## Selecting from films with (111) faces by surface energy

The question was which of 11 films with (111) faces had a surface energy of 0.326 J/m², within 0.060 J/m². The surface energy was calculated for one candidate at a time with CHGNet 0.3.0 in the chgnet package.

Before the search, the mean nearest-neighbour distance of every candidate was available from earlier work, and these values were tabulated as follows.

```
candidate,crystal structure,film,mean nearest-neighbour distance (Å)
Ru(111),fcc,10.9 Å,2.6275
Ti(111),fcc,9.5 Å,2.7595
Co(111),fcc,10.0 Å,2.4325
Ir(111),fcc,6.6 Å,2.6944
Sn(111),fcc,8.2 Å,3.2990
Au(111),fcc,7.2 Å,2.8826
MgTe2(111),Pa-3,4.1 Å,2.7537
K2S(111),antifluorite,12.9 Å,3.2426
VPt3(111),Cu3Au type,6.7 Å,2.6941
FeNi3(111),Cu3Au type,8.1 Å,2.4653
Mo(111),bcc,4.6 Å,2.5186
```

For films with (111) faces, a larger mean nearest-neighbour distance had mostly coincided with a lower surface energy in earlier results, so candidates were selected with this in mind.

The calculation for VPt3(111), the first candidate, gave 0.883 J/m². As the result lay above the target, Au(111) was taken next for its larger mean nearest-neighbour distance of 2.8826 Å, and it gave 0.358 J/m². After two runs, Au(111) was found to meet the target with 0.358 J/m².